At which biaxial strain in the (001) plane does the volume per atom of MoAs (Pnma) come to 16.043 Å³, within 0.040 Å³? Calculations with HSE06 in the unnamed code are used to answer this. Runs can be performed at -2, -1, 0, +1 and +2 %, and at no other setting.

Run 1 is made at −1 % and gives 15.694 Å³. It is known that stretching a crystal usually gives it more volume. As the value was too low, the search moved to +1 %, and the result was 16.067 Å³. This meets the target within the tolerance. In total, two runs were needed.